Among 10 crystals that contain strontium, one with a longitudinal speed of sound of 6.1 km/s, within 0.1 km/s, was searched for by calculating candidates one by one with SevenNet-l3i5+D3(BJ) in SevenNet 0.13.0. Earlier calculations provide the volume per atom for every candidate, as given below.

\begin{tabular}{lr}
\hline
candidate & volume per atom (Å³) \\
\hline
Sr3TaGa3Si2O14 (P321) & 13.3 \\
Ba2SrZr3O9 (P4/mmm) & 14.9 \\
SrHf2PbO6 (Pmm2) & 14.2 \\
BaSrCl2F2 (Imma) & 21.8 \\
BaSrZr2O6 (Pmm2) & 14.9 \\
Sr4Se3S (Pm-3m) & 29.3 \\
Sr4SeS3 (Pm-3m) & 27.7 \\
SrS (rock salt) & 26.9 \\
Sr2NbAlO6 (P4/mmm) & 12.3 \\
BaSrSO (R3m) & 23.9 \\
\hline
\end{tabular}

For crystals that contain strontium, earlier results indicate that the longitudinal speed of sound is mostly lower where the volume per atom is larger. This served as a guide in the search.

Starting with SrHf2PbO6, we obtain a longitudinal speed of sound of 5.3 km/s. The result falls short of the target. Moving to a smaller volume per atom, we calculated Sr2NbAlO6 (12.3 Å³) and obtained 7.5 km/s. Assuming a linear relation between the last two points, the target corresponds to a volume per atom of roughly 13.5 Å³. Among the candidates left, Sr3TaGa3Si2O14 is closest at 13.3 Å³, and it yields 5.6 km/s. With the results in hand and the search rule applied, the wanted crystal is expected to have a volume per atom between 12.3 Å³ and 13.3 Å³. Among the candidates not yet tried, none lies in that range, and the search therefore ends here. The closest value was found for Sr3TaGa3Si2O14, namely 5.6 km/s.